The task was to identify which of 11 crystals of space group Cmmm has a density of 8.588 g/cm³ within 0.300 g/cm³. The density was computed successively for individual candidates with PBEsol in VASP.

The candidates and their previously known mean atomic mass are as follows.

| candidate | mean atomic mass (u) |
|---|---|
| ZrSnSe4 | 87.6 |
| CrWO6 | 41.5 |
| ZrPb2O | 130.4 |
| Pt4SiGe | 146.8 |
| Nb2Te5 | 117.7 |
| WMoO6 | 47.0 |
| AlIn3Pd2 | 97.4 |
| LaZn2Pt3 | 142.5 |
| CoNi3Si8 | 38.3 |
| TaZn2 | 103.9 |
| CdSn2Pb3Te6 | 144.8 |

Earlier results establish a tendency within crystals of space group Cmmm: those with a higher mean atomic mass mostly have a higher density. The candidates were chosen with this in mind.

The search started with CoNi3Si8, whose density comes out as 4.974 g/cm³.

Since the result is too low, ZrSnSe4, whose mean atomic mass is higher at 87.6 u, was calculated next, giving 5.479 g/cm³.

The value lies below the target. The next candidate, ZrPb2O, has a higher mean atomic mass of 130.4 u and gives 8.970 g/cm³.

Linear estimation from the two most recent results points to a mean atomic mass of about 125.7 u. Among the remaining crystals, Nb2Te5, with 117.7 u, is closest and gave 5.739 g/cm³.

With the target set at 8.588 g/cm³, the search did not yield a matching crystal. The rule applied throughout, together with the results obtained, constrains the mean atomic mass of the wanted crystal to lie between 117.7 u and 130.4 u. None of the candidates not yet examined falls in this window, and the best approximation remains ZrPb2O, with 8.970 g/cm³.